At what thickness of a hydrogen-capped film with (11-20) faces does the band gap of SiGe (wurtzite) reach 1.60 eV, within 0.05 eV? Calculations with MS2 in GPAW were used to find out. The geometries used here come from an earlier relaxation with r2SCAN, not with the method that produced the tabulated values. Calculations are available only at the following settings: 5.9, 7.9, 9.9 and 11.9 Å.

At 7.9 Å, the starting point, the result is 2.13 eV. Too high so far, and one point is not enough to choose a direction. The second run, at 11.9 Å, gives 1.57 eV. This is within the tolerance of the target, so the search stops here after two runs.